Problem: which of 12 crystals that contain gallium has an effective hole mass of 0.39 mₑ, within 0.01 mₑ? The effective hole mass is calculated for one candidate at a time with PBE+D3(BJ) in VASP. The band gap of each candidate is known from earlier calculations and is listed in the table below.

```
candidate       structure  band gap (eV)
Ga7InS8              P3m1            1.3
Ga2In4Se5S             Cm            0.5
Al2Ga2In4Se5S3         Pm            0.9
GaInSeS            P6_3mc            0.6
GaIn3Te2S2           P3m1            0.4
Ga8Te3Se3S2            Cm            0.6
Ga4Te2SeS              Pm            0.5
AlGaIn2TeSe3           Cm            0.6
AlGa3Te2SeS          P3m1            0.6
Ga3P3H2               R3m            1.4
AlGa2InS6              R3            1.0
Ga7InSe4S4             Cm            1.1
```

Among crystals that contain gallium, earlier results show that the effective hole mass is mostly larger where the band gap is larger. This rule guides the search.

To start, we take Ga7InSe4S4, which gives 0.31 mₑ.

As the value falls short of the target, the next candidate should have a larger band gap. This is Ga7InS8, at 1.3 eV, which gives 0.39 mₑ.

Here we have found the crystal in question, and no further run is needed.